### Which of the crystals that contain strontium comes closest to the wanted density of states near the Fermi level

Among 9 crystals that contain strontium, one is sought whose density of states near the Fermi level equals 0.307 states/eV per atom to within 0.010 states/eV per atom. Candidates are calculated one by one with r2SCAN+rVV10 in VASP. Prior to the calculations, each structure was relaxed using PBE.

The mean atomic mass of each candidate is already known and is listed below.

\begin{tabular}{lr}
\hline
candidate & mean atomic mass (u) \\
\hline
SrZrGaSb (Amm2) & 93 \\
SrZrPd4Si4 (P4mm) & 72 \\
Sr2TaSnO6 (C2/m) & 57 \\
Sr2NbSbO6 (P4/mmm) & 49 \\
BaSrRu2O6 (P4/mmm) & 52 \\
Sr2NbBiO6 (P4/mmm) & 57 \\
SrNbO3 (Imma) & 46 \\
SrTiBePb2 (P4/nmm) & 112 \\
SrNb2PbO6 (P4/mmm) & 58 \\
\hline
\end{tabular}

Among crystals that contain strontium, a higher mean atomic mass has mostly gone with a higher density of states near the Fermi level in earlier results. The choice of candidates follows this.

1. The first candidate is SrZrPd4Si4. Its density of states near the Fermi level comes out as 0.502 states/eV per atom.
2. Since the value is too high, the search moves to a lower mean atomic mass. Sr2NbSbO6, with 49 u, gives 0.156 states/eV per atom.
3. A straight line through the two most recent points reaches the target at a mean atomic mass of roughly 59 u. The nearest candidate left is SrNb2PbO6, at 58 u, and its result is 0.317 states/eV per atom.

This is the crystal sought. The search ends after three runs.